Finding the biaxial strain in the (0001) plane that gives AlGaIn2O6 (R3) a chosen volume per atom

Using MACE-MPA-0 in MACE 0.3.16, I searched for the biaxial strain in the (0001) plane at which AlGaIn2O6 (R3) has a volume per atom of 11.008 Å³, within 0.030 Å³. Calculations are possible at -4.5, -3, -1.5 and 0 % only, and at no other setting.

The first run, at 0 %, gives 11.184 Å³.

So far the value is too high. Since stretching a crystal usually gives it more volume, I moved to −1.5 %, which gives 10.989 Å³. I accepted this value, since it lies within the tolerance, and made no further runs.